# Which biaxial strain in the (11-20) plane brings AlInO3 (R32) to the wanted volume per atom?

At which biaxial strain in the (11-20) plane does the volume per atom of AlInO3 (R32) come to 10.786 Å³, within 0.010 Å³? We run PBEsol calculations in VASP to find out. We restrict the search to -0.8, 0, +0.8 and +1.6 %, since the setup allows runs at these settings only.

The first run, at 0 %, gives 10.591 Å³. The last run leaves the value too low. It is known that stretching a crystal usually gives it more volume. Accordingly, the next run takes +0.8 %, giving 10.692 Å³. The last two runs define a straight line that meets the target at roughly +1.54 %. We take +1.6 %, the nearest available setting, and obtain 10.791 Å³. The result matches 10.786 Å³ within the tolerance, and the search stops after three runs.